This section finds the strain along [010] under uniaxial stress that gives TiNbSi2Ge2 (C2) a volume per atom of 14.65 Å³. The tolerance is 0.01 Å³. PET-OMAD-S calculations in UPET 0.3.1 are used. Only the settings -2.4, -1.6, -0.8 and 0 % can be used.

A first calculation at −1.6 % yields 14.73 Å³.

So far the value is too high. We know that stretching a crystal usually gives it more volume. The search therefore moves to −2.4 % and obtains 14.65 Å³.

This is within the tolerance, so the search ends.